Calculations with PBE+D3(BJ), carried out in VASP, were used to determine the biaxial strain in the (001) plane at which the mean nearest-neighbour distance of SrSbSe2F (P4/nmm) equals 2.6174 Å within 0.0020 Å. The search is restricted to the computed settings, namely -2.4, -1.2, 0, +1.2 and +2.4 %.

At 0 %, the initial calculation yields 2.5991 Å. As stretching a crystal usually moves its atoms apart, and the value obtained so far was too low, the search continued with +2.4 %. The result was 2.6180 Å.

The result is close enough to 2.6174 Å, so no further runs are needed. The search took two runs. Between the calculated points, the value of 2.6174 Å itself corresponds to approximately +2.32 %.